**The elastic constant C33 of crystals of space group P-4m2 that contain germanium and the selection of a candidate**

To find which of 14 crystals of space group P-4m2 that contain germanium reaches an elastic constant C33 of 117.4 GPa within 9.0 GPa, the candidates are calculated one by one with PET-OMat-S in UPET 0.3.1.

For each candidate, the formation energy is already known from earlier calculations and is given in the following table.

| candidate | formation energy (eV/atom) |
|---|---|
| SiGe2Pb | 0.217 |
| Ge2SnPb | 0.150 |
| Ti2Pt2SiGe | -0.914 |
| Si14GePb | 0.092 |
| Mn4Co2SiGe | -0.299 |
| HfSiGe2 | 0.357 |
| ZrHfSiGeS2 | -1.143 |
| HfGe2Sn | 0.270 |
| Ge3C | 0.511 |
| Zr4Hf2Ni3Pt3Ge6 | -0.862 |
| NiPd2IrGe2 | -0.388 |
| Si14GeC | 0.073 |
| VGeSnC | 0.552 |
| SiGeSn2 | 0.094 |

Earlier results for crystals of space group P-4m2 that contain germanium show that those with a higher formation energy mostly have a lower elastic constant C33. This guides the choice among the candidates.

A first calculation for Zr4Hf2Ni3Pt3Ge6 yields 224.7 GPa. The result is too high, so the next candidate should have a higher formation energy: Mn4Co2SiGe, at -0.299 eV/atom, which gives 286.2 GPa. The result for Mn4Co2SiGe moved away from the target, against the rule of thumb, so formation energy is not all that counts. The search continues. To bring the value down, the next candidate is VGeSnC, whose formation energy is higher at 0.552 eV/atom. The result is 115.0 GPa. At 115.0 GPa, the result for VGeSnC meets the target. In all, three runs were needed.